The task was to find a crystal with a volume per atom of 29.246 Å³, within 0.500 Å³, among 12 crystals that contain antimony. Calculations used PET-OMat-S+D3(BJ) in UPET 0.3.1, one crystal after another. The mean atomic mass was already known for every candidate. It is listed below.

| candidate | mean atomic mass (u) |
|---|---|
| Ga4In2Sb3As3 (P3m1) | 91.5 |
| ScSbTe2Se (Cm) | 100.2 |
| Al5In3Sb4As2P2 (Cm) | 73.6 |
| Al6GaSbAs6 (R3m) | 57.4 |
| Al3In3SbAs3P2 (P31m) | 69.5 |
| CrSbO4 (Cmcm) | 39.6 |
| AlB2SbP2 (P3m1) | 38.7 |
| Al2GaSb3 (P3m1) | 81.5 |
| Ga5BiSb4 (R3m) | 104.5 |
| Sb4Te2Se3S (Pm) | 101.1 |
| Sb2As2Te3S3 (C2/m) | 87.2 |
| In4SbP3 (P-43m) | 84.2 |

The choice followed earlier results for crystals that contain antimony. In these, the volume per atom was mostly larger where the mean atomic mass was higher.

A first calculation on Al6GaSbAs6 gave a volume per atom of 23.631 Å³. Below the target. A crystal with a higher mean atomic mass was needed. We took Al2GaSb3 (81.5 u), which gave 29.032 Å³. This was the one. It met the target of 29.246 Å³, and the search ended after two runs.